At which biaxial strain in the (0001) plane does the minimum direct gap of GaIn5P6 (P3m1) come to 0.910 eV, within 0.010 eV? This is answered with r2SCAN in VASP 6.6.1. The available runs are limited to -2, -1, 0, +1 and +2 %.

The first run, at −2 %, gives 0.968 eV. Too high a result at the end of the range leaves only one direction open. The first run gave such a result. The next run therefore uses −1 %. It yields 0.911 eV. With this, the target is reached. Two runs were needed in total.